Setting the in-plane stress of MgRuSn4 (I4/mcm) by varying the biaxial strain in the (001) plane

We ask at which biaxial strain in the (001) plane the in-plane stress of MgRuSn4 (I4/mcm) reaches 1.600 GPa, within 0.400 GPa. We answer this with PET-OMat-S calculations in UPET. Calculations are available only at -2.4, -1.2, +1.2 and +2.4 %.

The first run, at +2.4 %, gives 3.390 GPa. The current result is too high. It is known that more stretching needs more tensile stress. This points to -1.2 %, which yields -1.816 GPa.

A linear estimate from the last two runs points to about +1.2 %. We run the closest available setting, +1.2 %. This yields 1.769 GPa. The search is complete after three runs, as this result lies within the tolerance.